# Which of the crystals of space group P3 that contain nitrogen has the wanted shear modulus

This search covers 9 crystals of space group P3 that contain nitrogen. The target is a shear modulus of 82 GPa, within 2 GPa, and each candidate gets its own MACE-MPA-0 run in MACE 0.3.16.

Here is the formation energy of each candidate, taken from earlier calculations.

| candidate | formation energy (eV/atom) |
|---|---|
| Hf3WMo2N6 | −0.865 |
| Ta4NbVN6 | −0.969 |
| Ta2MoN3 | −0.793 |
| Hf3W2MoN6 | −0.860 |
| Ta3NbV2N6 | −0.956 |
| ZrHf2W3N6 | −0.793 |
| Ta2WN3 | −0.785 |
| Ta2Nb3VN6 | −0.931 |
| Ta2VN3 | −0.967 |

Earlier results show a trend for crystals of space group P3 that contain nitrogen. A higher formation energy usually comes with a lower shear modulus. We choose candidates with this in mind.

For Hf3W2MoN6, the first candidate, the shear modulus is 42 GPa.

Since the result is too low, the next candidate has a lower formation energy: Ta4NbVN6, at −0.969 eV/atom, giving 81 GPa.

The result meets the target of 82 GPa, so this is our crystal.